I search 11 crystals that contain lanthanum for a band gap of 7.245 eV, within 0.100 eV, calculating each candidate in turn with PBE0 in VASP. The geometries come from a prior relaxation carried out with PBE.

The mean atomic mass of all candidates is known beforehand. It is given in the following table.

| candidate | structure | mean atomic mass (u) |
|---|---|---|
| LaScSi2O7 | C2 | 32.0 |
| La2AlBiO6 | R-3 | 61.0 |
| CsLaTeSe | Pmm2 | 119.6 |
| LaYCr2O6 | R3 | 42.8 |
| LaFeBi2O6 | R3 | 70.9 |
| LaAlO3 | R-3c | 42.8 |
| RbLaTi2O6 | P4/mmm | 41.6 |
| Ba2LaSbO6 | Fm-3m | 63.1 |
| LaY3O6 | Pm | 50.2 |
| KLaTi2O6 | Amm2 | 37.0 |
| LaAl2BiO6 | I-42m | 49.8 |

The choice follows what earlier results show for crystals that contain lanthanum, namely that the band gap tends to fall as the mean atomic mass rises.

First I calculate LaFeBi2O6 and get 3.798 eV.

Since this falls short, the next candidate should have a lower mean atomic mass. I choose LaScSi2O7, at 32.0 u, and get 7.269 eV.

With this crystal the search is complete after two runs.